A search among crystals of space group I-4m2 for a chosen bulk modulus

I sought, among 14 crystals of space group I-4m2, a crystal with a bulk modulus of 53.63 GPa within 7.00 GPa. The bulk modulus was computed with SevenNet-0 in SevenNet, one candidate at a time. The table below gives the formation energy for each candidate, as obtained in earlier calculations.

| candidate | formation energy (eV/atom) |
|---|---|
| HfNiIrSi2 | -0.816 |
| HfCoPtSi2 | -0.788 |
| Sc2GeTe4 | -0.853 |
| LuMnCoSi2 | -0.732 |
| TiAl2Ir | -0.767 |
| LaMnCoSi2 | -0.655 |
| In3Sb2P | -0.113 |
| Ge5SnPb4 | 0.232 |
| Al2CuPSe2 | -0.638 |
| LaTaSi2O8 | -2.869 |
| SrMnAgAs2 | -0.488 |
| Zn4CuO5 | -1.247 |
| Ga2CuPSe2 | -0.469 |
| In2CuPSe2 | -0.380 |

For crystals of space group I-4m2, previous results indicate that the bulk modulus is mostly lower when the formation energy is higher. This tells me which candidate to take next.

The first candidate is Al2CuPSe2, with a bulk modulus of 69.57 GPa. Since the value exceeds the target, the next candidate should have a higher formation energy. I chose Ga2CuPSe2 (-0.469 eV/atom) and obtained 66.75 GPa. The result is above the target. Moving to a higher formation energy, I took In2CuPSe2, at -0.380 eV/atom, which gives 53.05 GPa. This is the crystal I was looking for, so the search ends here, after three runs.